### Searching among crystals of space group I-4 for a crystal with a chosen minimum direct gap

This search looks among 14 crystals of space group I-4 for a minimum direct gap of 3.87 eV within 0.20 eV. Each candidate is calculated in turn with r2SCAN in GPAW. Relaxation of the structures had been done with PBE before this step.

For all candidates the mean atomic mass is known in advance, as the table shows.

| candidate | mean atomic mass (u) |
|---|---|
| AlIn4P5 | 64.11 |
| SnCO4 | 32.45 |
| BaSrHfSnO6 | 61.81 |
| Ga2CdTe4 | 108.89 |
| AlGaCu2S4 | 44.00 |
| LiPbBO4 | 41.28 |
| Al2CdTe4 | 96.68 |
| InPS4 | 45.67 |
| SnSiO4 | 35.13 |
| GaInCu2S4 | 54.98 |
| AlIn4Sb5 | 109.51 |
| ScAsO4 | 30.65 |
| Al2CuAgS4 | 44.20 |
| AlAsO4 | 27.65 |

Guiding the choice is a rule from earlier results for crystals of space group I-4: as mean atomic mass rises, minimum direct gap mostly falls.

The first candidate is Ga2CdTe4, with a minimum direct gap of 1.47 eV. The value lies below the target. A candidate with a lower mean atomic mass is needed. AlIn4P5, at 64.11 u, gives 1.37 eV. That is further from the target than before, so the mean atomic mass of AlIn4P5 did not predict it well. The search continues. Since the result is too low, AlAsO4 is chosen next for its lower mean atomic mass of 27.65 u, and it gives 4.99 eV. Joining the last two results by a straight line gives a mean atomic mass of about 38.93 u. LiPbBO4, with 41.28 u, is nearest among those left and yields 2.01 eV. From the last two results, a straight line points to a mean atomic mass of about 32.77 u. Closest to that is SnCO4, with 32.45 u, which gives 3.76 eV. The search is complete after five runs, since this crystal meets the target.